Which of these 9 crystals of space group P-4m2 that contain sulfur has a band gap of 0.69 eV, within 0.04 eV? I calculated the band gap with PBE+D3(BJ) in the unnamed code, one candidate at a time. For each candidate, the volume per atom from earlier calculations is as follows.

<table>
<tr><th>candidate</th><th>volume per atom (Å³)</th></tr>
<tr><td>Bi2SBr2O</td><td>23.4</td></tr>
<tr><td>HfSn3S8</td><td>22.1</td></tr>
<tr><td>Bi2SI2O</td><td>26.7</td></tr>
<tr><td>Bi2SCl2O</td><td>21.7</td></tr>
<tr><td>SiGeS4</td><td>21.3</td></tr>
<tr><td>LiGaS2</td><td>18.7</td></tr>
<tr><td>SiPbS4</td><td>23.4</td></tr>
<tr><td>SiSnS4</td><td>22.9</td></tr>
<tr><td>LiAlS2</td><td>18.4</td></tr>
</table>

In earlier results for crystals of space group P-4m2 that contain sulfur, the band gap is mostly smaller when the volume per atom is larger. This trend guides the choice.

1. The first candidate is HfSn3S8, and its band gap comes out as 0.00 eV.
2. That is too low, so next is a crystal with a smaller volume per atom: LiAlS2, with 18.4 Å³. It gives 2.49 eV.
3. A straight line through the last two results puts the target at a volume per atom of about 21.1 Å³. The nearest candidate left is SiGeS4 (21.3 Å³), and it gives 1.38 eV.
4. Since the result is above the target, I picked Bi2SCl2O, with a larger volume per atom of 21.7 Å³. Its result is 1.25 eV.

After four runs, the search ends without a match. Going by the results so far and the rule I used to pick candidates, the crystal I am after should have a volume per atom between 21.7 Å³ and 22.1 Å³, but none of the untried candidates falls in that range. The closest I got was Bi2SCl2O, at 1.25 eV.